### Be2PtRu (P4/mmm): pressure required for a given lattice parameter c

The pressure at which the lattice parameter c of Be2PtRu (P4/mmm) equals 5.6171 Å, to within 0.0030 Å, is found by calculations in the unnamed code with r2SCAN+rVV10. Only the following settings are available for calculation: 0, 2, 4, 6 and 8 GPa.

A first calculation at 0 GPa returns 5.6317 Å.

The current result is too high. It is known that pressure usually shortens the lattice parameters. The search therefore moves to 4 GPa, which yields 5.6002 Å.

A straight line through the last two runs reaches the target at about 1.9 GPa. The nearest available setting is 2 GPa, which gives 5.6157 Å.

The deviation from the target 5.6171 Å is within the tolerance. The search ends here.